# Finding the strain along [010] under uniaxial stress that gives Al2Ru (Fddd) a target volume per atom

The volume per atom of Al2Ru (Fddd) should come to 13.61 Å³, within 0.01 Å³. Runs with r2SCAN in the unnamed plane-wave code search for the strain along [010] under uniaxial stress that gives it. Runs are possible only at -1.5, -0.75, 0, +0.75 and +1.5 %.

Starting at 0 % gives 13.74 Å³.

Because stretching a crystal usually gives it more volume, a value that is too high points to -1.5 % as the next setting. It gives 13.61 Å³.

The target, 13.61 Å³, is reached within tolerance, so the search ends here after two runs.